The question was which of 10 crystals of space group R3m had a minimum direct gap of 0.87 eV, within 0.03 eV. We calculated the minimum direct gap one candidate at a time, with rVV10 in the unnamed code.

The volume per atom of every candidate was already known from earlier calculations. Here they are.

```
candidate,volume per atom (Å³)
Bi2Te3,36.632
GeBi2Se4,29.077
TiO2,11.584
GeAs2Te2S2,24.821
Ga2TeSe,28.516
ScInGeS4,22.672
SnPbTeSe,32.085
Al2TeSe,28.771
BP,16.700
Ge4PbTe4S,29.065
```

We relied on a trend seen in crystals of space group R3m. Where the volume per atom was larger, the minimum direct gap was mostly smaller. The next candidate was picked on that basis. First came Al2TeSe. Its minimum direct gap was 0.95 eV. That was too high. So a crystal with a larger volume per atom came next: GeBi2Se4, with 29.077 Å³. It gave 0.34 eV. Below the target. A crystal with a smaller volume per atom was needed. We took Ge4PbTe4S (29.065 Å³), which gave 0.87 eV. That was within the tolerance, so this crystal was the one sought. No more crystals were tried.